We sought which of 12 crystals of space group Pm-3m that contain selenium has a bulk modulus of 71.0 GPa, within 1.0 GPa, calculating the bulk modulus one candidate at a time with PBE in GPAW.

The following table collects the mean nearest-neighbour distances of the candidates, which are known from earlier calculations.

```
candidate  mean nearest-neighbour distance (Å)
SnPb3SeS3                                 3.01
Ba4Se3S                                   3.31
Pb4SeS3                                   3.03
ScPb3Se4                                  3.03
Pb4Se3S                                   3.08
Sc3PbSe4                                  2.84
CdPb3Se4                                  3.05
Se                                        2.83
Ba4TeSe3                                  3.39
CaPb3Se4                                  3.08
Ge3PbSe4                                  2.91
Ba4Se3O                                   3.25
```

In earlier results for crystals of space group Pm-3m that contain selenium, crystals with a larger mean nearest-neighbour distance mostly had a lower bulk modulus, which guides the selection here.

For the first candidate, Ba4TeSe3, the calculation gives 33.3 GPa. As the result is too low, Se was taken next because of its smaller mean nearest-neighbour distance, 2.83 Å, and it gives 71.2 GPa. As this value agrees with 71.0 GPa within the tolerance, this is the crystal sought, and the search ends here.